At which pressure does LiInO (C2/m) have a lattice parameter c of 8.4317 Å, within 0.0100 Å? To be answered by r2SCAN calculations in VASP. Runs are available only at 0, 2, 4 and 8 GPa.

Initial setting 0 GPa, result 8.5754 Å. 2 GPa was chosen next because pressure usually shortens the lattice parameters and the value so far is too high. It gives 8.4953 Å. Estimate by straight line: 3.6 GPa. Next run at 4 GPa: 8.4319 Å. That meets the tolerance. No further runs needed.